**Searching crystals that contain zirconium for a chosen formation energy**

This search goes through 13 crystals that contain zirconium to find one with a formation energy of -0.835 eV/atom, within 0.050 eV/atom. The formation energy is calculated with rVV10 in VASP, one candidate at a time.

Here is the volume per atom of every candidate, taken from earlier calculations:

| candidate | structure | volume per atom (Å³) |
|---|---|---|
| Zr2CS2 | I4/mmm | 21.1 |
| ZrNbTe2S2 | P-6m2 | 24.3 |
| ZrNb2VN4 | P3m1 | 10.9 |
| ZrPt3Se4S4 | P2/m | 21.7 |
| ZrTe2 | CdI2 type | 31.6 |
| Zr2TaNbN4 | Pmm2 | 11.7 |
| ZrSn3Se8 | P-3m1 | 27.0 |
| ZrWTe2S2 | P3m1 | 24.6 |
| ZrTaNb2N4 | P3m1 | 11.4 |
| Zr2SiGeO8 | I-4m2 | 11.7 |
| ZrSi3Ge2C2 | P3m1 | 15.7 |
| ZrWMo2Te8 | Pm | 27.4 |
| Zr3WTe8 | P-6m2 | 30.6 |

Here a trend helps: among crystals that contain zirconium, a larger volume per atom mostly goes with a higher formation energy, according to earlier results. This guides which candidate to try next.

We begin with ZrWTe2S2. Its calculated formation energy is -0.678 eV/atom. The value lies above the target. A crystal with a smaller volume per atom is therefore next: ZrNbTe2S2, whose volume per atom is 24.3 Å³. It gives -0.824 eV/atom. Here we have found the crystal we wanted, after two runs.